Pressure as a means to set the mean nearest-neighbour distance of FePb2BiO6 (Fm-3m)

The question is at which pressure the mean nearest-neighbour distance of FePb2BiO6 (Fm-3m) reaches 2.069 Å, within 0.001 Å. Calculations with PBEsol in VASP 6.6.1 answer it. Values can be obtained at 0, 2.5, 5 and 7.5 GPa, but not in between.

A first run is made at 0 GPa. The result is 2.097 Å. The result so far is too high. Since pressure usually brings the atoms closer together, the next setting is 5 GPa. It gives 2.078 Å. A straight line through the last two points crosses the target at about 7.4 GPa. The run at 7.5 GPa, the nearest setting, gives 2.069 Å. This lies close enough to the target of 2.069 Å. The search stops after three runs.